We look for the share of Cl replaced by I at which NaCl (rock salt) has a density of 3.09 g/cm³, within 0.08 g/cm³, using PBEsol in VASP. Keep in mind that runs can be done only at 0, 25, 50, 75 and 100 %.

The search begins with a run at 75 %, which gives 3.47 g/cm³. The result lies too high. A single run shows no direction, so we add one at 25 %, giving 2.69 g/cm³. A straight line through the last two runs reaches the target at about 51 %. The nearest available setting is 50 %, which gives 3.10 g/cm³. The result lies within the tolerance, and the search is done after three runs.